**The biaxial strain in the (001) plane that gives InAgAsCl (I2_12_12_1) a chosen strain normal to the plane**

For InAgAsCl (I2_12_12_1), the strain normal to the plane depends on biaxial strain in the (001) plane. The aim is a value of 1.63 %, within 0.20 %. The calculations are done with PET-OMat-S in UPET 0.3.1. The settings at which a calculation may be performed are restricted to -2, -1, +1 and +2 %.

At +1 %, the first run yields -0.78 %. So far the result was too low. It is known that a crystal that is stretched in a plane usually gets thinner across it. That pointed to -1 % as the next setting. The run gave 0.74 %. Draw a straight line through the last two results. It meets the target near -2.2 %. The closest setting is -2 %, which gives 1.52 %. This is within the tolerance. The search ends here.

The table below lists every run. The runs appear in the order in which they were made.

| strain (%) | normal strain (%) |
|---|---|
| 1 | -0.78 |
| -1 | 0.74 |
| -2 | 1.52 |